Target: a density of 7.213 g/cm³ for ZnPb3S4 (R-3m), within 0.010 g/cm³, to be reached by adjusting the pressure. Runs use PBE+D3 in CP2K. We can run at 0, 0.5, 1 and 2 GPa, nothing in between.

The first run, at 2 GPa, gives 7.373 g/cm³. Current result too high, and pressure raises the density, so the search moves to 0.5 GPa. Result: 7.209 g/cm³. This is within the tolerance, so the search ends.